Among 10 crystals of two elements, a crystal with an elastic constant C11 of 216.5 GPa ± 10.0 GPa is sought. Candidates are calculated one by one with PBE in VASP. Earlier calculations give the following values of the mean nearest-neighbour distance for the candidates.

```
candidate   structure  mean nearest-neighbour distance (Å)
PtSb2            Pa-3                                 2.71
Si3Sn            P3m1                                 2.44
PrN         rock salt                                 2.54
NbCo3      Cu3Au type                                 2.57
PdSi            P2_13                                 2.58
HgTe        rock salt                                 3.07
RuTe2            Pa-3                                 2.67
AlSb         wurtzite                                 2.70
HfB         rock salt                                 2.42
Ba3Sb           Fm-3m                                 3.80
```

For crystals of two elements, earlier results indicate that the elastic constant C11 is mostly lower when the mean nearest-neighbour distance is larger. This is used to select candidates.

Starting with NbCo3 gives 361.5 GPa. Since the result exceeds the target, the search turns to HgTe, whose mean nearest-neighbour distance is larger, at 3.07 Å. Its result is 74.9 GPa. Linear estimate from the last two points: target at a mean nearest-neighbour distance of about 2.82 Å. Closest remaining candidate: PtSb2, at 2.71 Å. Result: 207.2 GPa. This meets the target within the tolerance, and the search among the crystals ends here.